For Cs2RbF3 (I4/mmm), the biaxial strain in the (110) plane is to be found at which the band gap equals 4.947 eV to within 0.010 eV. The question is answered by calculations with PBE, using CP2K. No settings other than -1.2, 0, +1.2 and +2.4 % were considered in the calculations.

The first run, at 0 %, gives 5.146 eV.

This is too high, and the direction cannot be told from one run, so a second run is made at +1.2 %, giving 5.045 eV.

The target is estimated at about +2.4 % by a straight line through the two latest runs. The nearest setting that can be used is +2.4 %, and it gives 4.945 eV.

The target 4.947 eV is thereby reached within the tolerance, and no further runs were made.